# Selection by band gap among crystals of space group I4_1md that contain sulfur

The search concerns which of 10 crystals of space group I4_1md that contain sulfur has a band gap of 1.6 eV to within 0.1 eV. Candidates are evaluated one by one using r2SCAN in VASP.

For each candidate, the volume per atom obtained in earlier calculations is summarised in the table below.

\begin{tabular}{lr}
\hline
candidate & volume per atom (Å³) \\
\hline
Al2TeS2 & 25.7 \\
NbS & 15.6 \\
Sr2S3 & 25.2 \\
TiS & 14.8 \\
Ga2TeS2 & 26.0 \\
Ba2S3 & 29.6 \\
In2TeS2 & 32.2 \\
BaSrS3 & 27.7 \\
VS & 13.2 \\
TaAlS4 & 19.8 \\
\hline
\end{tabular}

Candidates are selected on the basis that, for crystals of space group I4_1md that contain sulfur, earlier results mostly link a larger volume per atom with a larger band gap.

Al2TeS2 is calculated first and gives 3.1 eV. The value exceeds the target, so a candidate with a smaller volume per atom is chosen. For NbS (15.6 Å³), 0.0 eV is obtained. Taking a straight line through the preceding two results, a volume per atom near 20.8 Å³ is predicted. Among the remaining crystals, TaAlS4 (19.8 Å³) is nearest and yields 0.0 eV. The value falls short of the target, so a candidate with a larger volume per atom is chosen. For Sr2S3 (25.2 Å³), 1.6 eV is obtained. The target of 1.6 eV is thus met by this crystal, and no further candidates were examined.